This search concerns Ti5Pd3Si8 (Pm). We want its volume per atom to come to 13.5 Å³, within 0.1 Å³, by choosing the share of Pd replaced by Ni. Each setting is calculated with PBEsol in VASP. The runs are limited to 0, 33.3, 66.7 and 100 %.

At 0 %, the first run gives 14.4 Å³. The first run sits at one end of the available settings. Its value is too high. Settings on one side remain to be tried. Next comes 33.3 %, with a result of 14.1 Å³. A straight line through the last two runs reaches the target at about 100 %. The nearest available setting is 100 %. It gives 13.4 Å³. The result agrees with 13.5 Å³ within the tolerance. The search ends after three runs.